Matching a required density within crystals that contain oxygen

Goal: pick, from 11 crystals that contain oxygen, a crystal with a density of 4.590 g/cm³ within 0.100 g/cm³. The density comes from SevenNet-l3i5 runs in SevenNet, one candidate at a time.

Below, the table shows the mean atomic mass already available for all candidates.

| candidate | structure | mean atomic mass (u) |
|---|---|---|
| HfTiMo2O8 | P2/m | 45.52 |
| HfSi2SnO8 | P2_1 | 40.11 |
| Ge2N2O | Imm2 | 37.85 |
| SrCaZr2O6 | Pmm2 | 40.61 |
| Sr3HfSn2O9 | P4/mmm | 54.85 |
| Ir2RuWO8 | Pmmm | 66.45 |
| BaNi4O8 | R-3m | 38.47 |
| La3LuZr4O14 | R-3m | 53.66 |
| Cu2HgSiO4 | Pmn2_1 | 52.47 |
| LaYNb2O8 | P2 | 45.13 |
| Y2CuO4 | I4/mmm | 43.62 |

For crystals that contain oxygen, earlier results link a higher mean atomic mass to a higher density in most cases, and the search follows this trend. The search begins with LaYNb2O8. Its density comes out at 5.595 g/cm³. Too high. The next choice is SrCaZr2O6, with a lower mean atomic mass of 40.61 u, and it returns 4.537 g/cm³. This crystal meets the target of 4.590 g/cm³, so the search ends after two runs.